The task is to find, among 10 crystals of two elements, a crystal whose Fermi velocity is 3.9 ×10⁵ m/s, within 0.3 ×10⁵ m/s. Each candidate is calculated in turn with PBEsol as implemented in SIESTA 5.4.2. Earlier calculations provide the volume per atom for every candidate. These values are collected below.

```
candidate           volume per atom (Å³)
LiMg (CsCl type)                  19.841
CuAu2 (I4/mmm)                    15.321
AuHg (NiAs type)                  22.392
FeNi (P4/mmm)                     10.802
CuRu (CsCl type)                  12.381
NbN (wurtzite)                    12.932
Pt3Rh (Cu3Au type)                14.641
TiV (Cmmm)                        14.728
Al3W (I4/mmm)                     14.973
CoO (rock salt)                    9.113
```

Among crystals of two elements, a larger volume per atom has mostly gone together with a higher Fermi velocity in earlier results, and the choice of candidates is guided by this.

The search begins with CoO. Its Fermi velocity is 1.3 ×10⁵ m/s. This is too low, so a crystal with a larger volume per atom comes next: CuRu, whose volume per atom is 12.381 Å³. It gives 3.9 ×10⁵ m/s. This crystal matches the target of 3.9 ×10⁵ m/s within the tolerance and is the one that was looked for.